**Screening crystals that contain antimony by effective electron mass**

The goal is an effective electron mass of 0.21 mₑ, within 0.01 mₑ. The candidates are 10 crystals that contain antimony. We calculate them one after the other with PBE+D3(BJ), using VASP.

We already know the minimum direct gap of every candidate from earlier calculations:

```
candidate	minimum direct gap (eV)
ScSb3Te3Se3 (Cm)	0.615
Bi3SbTe3Se3 (Pm)	0.345
InSbSe3 (R3m)	0.534
Sb2SeSI2 (Pmn2_1)	1.506
InSbS3 (C2/m)	1.228
BiSbS2I2 (Pmc2_1)	1.681
ScSbSe3 (R3m)	0.797
BiSbI3Cl3 (P3)	2.184
Sb2AsPS6 (Cm)	1.471
AgSbBr2F2 (Pmn2_1)	1.947
```

Earlier results for crystals that contain antimony show a pattern. Those with a larger minimum direct gap mostly have a larger effective electron mass. This guides our choice.

First we calculate ScSbSe3. Its effective electron mass is 0.76 mₑ.

The value is above the target. So the next crystal should have a smaller minimum direct gap. Bi3SbTe3Se3 has 0.345 eV, and it gives 0.11 mₑ.

The linear estimate for the minimum direct gap is about 0.415 eV. No crystal left matches it exactly. InSbSe3 comes closest with 0.534 eV and gives 0.20 mₑ.

This is the crystal we were looking for.